The question here is at which biaxial strain in the (0001) plane the in-plane stress of CaPbF4 (R-3m) reaches -1.1 GPa, within 0.2 GPa. I answered it with PBEsol calculations in VASP. Keep in mind that we can run it at -2, -1, +1 and +2 %, and at no other setting.

The first run, at -2 %, gave -2.2 GPa.

Up to now the value is too low. It is known that more stretching needs more tensile stress. Following that, the search moves on to +1 %, where the result is 1.0 GPa.

Drawing a straight line through the last two results puts the target at roughly -1.0 %. The closest setting I could use was -1 %, and it gave -1.1 GPa.

This result is close enough to -1.1 GPa, so no further runs are needed. The search took three runs in total.